Among 11 crystals that contain gallium, we look for a band gap of 2.7 eV, allowing 0.1 eV. Candidates are calculated one after another with PBE+D3 in GPAW. Structural relaxation was done separately, with PBEsol.

The candidates and their known mean atomic mass are as follows.

| candidate | mean atomic mass (u) |
|---|---|
| MgGa2O4 (spinel) | 32.5 |
| GaIn2P3 (P3m1) | 65.4 |
| AlGaIn2As4 (Pmm2) | 78.3 |
| Al4GaInP6 (Cm) | 39.9 |
| Al2Ga2As3P (Cm) | 56.1 |
| GaAlSb2 (P3m1) | 85.1 |
| GaIn3N4 (P3m1) | 58.8 |
| Ga5AsP4 (Cm) | 54.7 |
| Ga3In2Sb5 (Imm2) | 104.8 |
| LaGaAs (I-4m2) | 94.5 |
| MgZnGa4O8 (F-43m) | 35.5 |

In earlier results for crystals that contain gallium, candidates with a higher mean atomic mass were mostly those with a smaller band gap. This informs which one we try next.

We start with AlGaIn2As4, which gives 0.3 eV.

The result is below the target. Next is MgGa2O4, with a lower mean atomic mass of 32.5 u, giving 3.5 eV.

A linear estimate from the last two points suggests a mean atomic mass near 43.9 u. Of those left, Al4GaInP6, at 39.9 u, comes closest and yields 1.6 eV.

A straight line through the last two results puts the target at a mean atomic mass of about 35.6 u. The closest remaining candidate is MgZnGa4O8 (35.5 u), which gives 2.9 eV.

After four runs, the search ends without a match. The results so far, together with the rule guiding the search, place the wanted mean atomic mass between 35.5 u and 39.9 u, but none of the untried candidates falls in that range. The closest result was that of MgZnGa4O8, at 2.9 eV.